Which biaxial strain in the (0001) plane gives Cs2TiF6 (P-3m1) a static permittivity of 8.13, within 0.06, is determined here by calculations with PBEsol in Quantum ESPRESSO. Runs could be performed at -1.5, -0.75, 0, +0.75 and +1.5 % and at no other settings.

The search begins at 0 %, which gives 8.57. With the result too high and no direction yet known, a second run is made at +1.5 %, giving 9.30. Drawing a straight line through the last two results puts the target near -0.90 %, so the next run is at -0.75 %, the closest setting available. It gives 8.34. On a straight line through the two latest results, the target falls at about -1.24 %, and the run at -1.5 %, the nearest available setting, gives 8.11. That result is within the tolerance, and no further runs were needed.